## Dependence of the mean nearest-neighbour distance of FeCoNi2 (Cmmm) on biaxial strain in the (010) plane

At which biaxial strain in the (010) plane does the mean nearest-neighbour distance of FeCoNi2 (Cmmm) come to 2.4861 Å, within 0.0020 Å? This is determined from MEAM calculations carried out in LAMMPS 22 Jul 2025. Runs can be performed at -0.5, 0, +0.5 and +1 % and at no other settings.

The search begins at 0 %, where the value is 2.4996 Å.

The current value is too high. It is known that stretching a crystal usually moves its atoms apart. The search therefore moves to -0.5 %, which yields 2.4872 Å. Since this is within the tolerance, the search terminates here, having required two runs.